The effective hole mass of Y2TaNbO8 (C2) is to reach 1.83 mₑ, within 0.01 mₑ, by a suitable choice of strain along [001] under uniaxial stress. Calculations with PBEsol in the unnamed plane-wave code find it. The available settings are limited to -1.5, -0.75, 0, +0.75 and +1.5 %.

We begin at +0.75 % and obtain 1.74 mₑ. The value is below the target, but one point gives no direction. A second run at +1.5 % gives 1.71 mₑ. By a straight line through the last two runs, the target lies at about −1.50 %. Running −1.5 %, the closest available, yields 1.91 mₑ. Drawing a straight line through the last two points puts the target near −0.30 %. We run the nearest setting, 0 %, and get 1.80 mₑ. The last two runs, joined by a straight line, meet the target at about −0.41 %. At −0.75 %, the nearest setting, the result is 1.83 mₑ. This matches 1.83 mₑ within the tolerance, which ends the search.

The table below collects each run in turn, from first to last.

| strain (%) | hole mass (mₑ) |
|---|---|
| 0.75 | 1.74 |
| 1.5 | 1.71 |
| −1.5 | 1.91 |
| 0 | 1.80 |
| −0.75 | 1.83 |